**Selecting among films with (11-20) faces by surface energy**

The question to be answered is which of 10 films with (11-20) faces has a surface energy of 1.43 J/m², within 0.05 J/m². The surface energy is calculated for one candidate at a time with SevenNet-0+D3(BJ) in SevenNet. The table below lists the mean nearest-neighbour distance of the candidates, taken from earlier calculations.

| candidate | crystal structure | film | mean nearest-neighbour distance (Å) |
|---|---|---|---|
| ScAlInN3(11-20) | P3m1 | 6.2 Å | 2.00 |
| Mg2ZnCdS4(11-20) | P3m1 | 8.1 Å | 2.38 |
| La2SeO2(11-20) | P-3m1 | 8.1 Å | 2.45 |
| La3YO6(11-20) | P3m1 | 3.8 Å | 2.21 |
| ScAl3N4(11-20) | P3m1 | 8.0 Å | 1.87 |
| LiAlO2(11-20) | R-3m | 8.4 Å | 1.88 |
| Ga5As3P2(11-20) | R3m | 3.9 Å | 2.38 |
| CaHfO2F2(11-20) | R3m | 5.6 Å | 2.06 |
| MgHgTe2(11-20) | R3m | 4.6 Å | 2.75 |
| NaRhO2(11-20) | R-3m | 6.2 Å | 2.09 |

For films with (11-20) faces, earlier results indicate that the surface energy is mostly lower where the mean nearest-neighbour distance is larger. This trend is used in choosing the next candidate.

The search is begun with Ga5As3P2(11-20), for which 0.72 J/m² is obtained. The value lies below the target. A candidate with a smaller mean nearest-neighbour distance is therefore needed, and NaRhO2(11-20), with 2.09 Å, is calculated, giving 1.46 J/m². The crystal sought has thus been found, after two runs.